The question is at which strain along [100] under uniaxial stress the transverse strain of Ge7Sn (Amm2) equals -0.509 %, to within 0.050 %. It is answered by PET-OMAD-S calculations carried out in UPET. Runs are available only at the following settings: -2, -1, +1 and +2 %.

Run 1, at -2 %: 0.483 %.

Because a crystal that is stretched in one direction usually shrinks across it, and the value obtained so far is too high, the search moves to -1 %. This run gives 0.241 %.

A straight line through the two most recent results crosses the target at approximately +2.1 %. Calculated at +2 %: -0.517 %.

The result agrees with the target of -0.509 % within the tolerance. The search is complete after three runs.